### Finding the share of Te replaced by Se that gives AlAgSiTe4 (I-4) a chosen density

We want the share of Te replaced by Se that brings the density of AlAgSiTe4 (I-4) to 5.045 g/cm³, to within 0.030 g/cm³. Calculations with PBEsol in the unnamed plane-wave code are used to find it. Only the settings 0, 25, 50, 75 and 100 % can be used for runs.

At 75 %, the first calculation gives 4.953 g/cm³. That falls short of the target. To learn which way to move, we run a second calculation at 25 % and obtain 5.263 g/cm³. A straight line through the last two runs reaches the target at about 60 %. The nearest setting available is 50 %, which gives 5.108 g/cm³. No available setting meets the tolerance. The neighbouring settings 50 % and 75 % bracket the target of 5.045 g/cm³, yet both miss it. Of these, 50 % comes closest with 5.108 g/cm³. Interpolating linearly between their results puts the target at about 60 %.